Finding a crystal with a given density among crystals of space group Pbam that contain oxygen

In this example we search 9 crystals of space group Pbam that contain oxygen for a density of 9.2 g/cm³, allowing 0.2 g/cm³, and we calculate the density of one candidate at a time with PET-OMat-S in UPET. We already know the mean atomic mass of all the candidates, and it is given in the following table.

| candidate | mean atomic mass (u) |
|---|---|
| Cd2SnO4 | 58.22 |
| Mg2SnO4 | 33.05 |
| V2O5 | 25.98 |
| Ca2SnO4 | 37.55 |
| Sr2PbO4 | 63.78 |
| Nb2O5 | 37.97 |
| Ta2O5 | 63.13 |
| Ca2Cr2O5 | 29.35 |
| Pb3O4 | 97.94 |

Since earlier results for crystals of space group Pbam that contain oxygen mostly pair a higher mean atomic mass with a higher density, we can use the mean atomic mass to steer the search among these candidates. We start with Ca2SnO4, whose density comes out as 4.6 g/cm³. Since the value is too low, the search turns to a higher mean atomic mass, choosing Pb3O4 (97.94 u). It gives 9.1 g/cm³. This crystal thus meets the target of 9.2 g/cm³ within the tolerance, and the search is complete after two runs.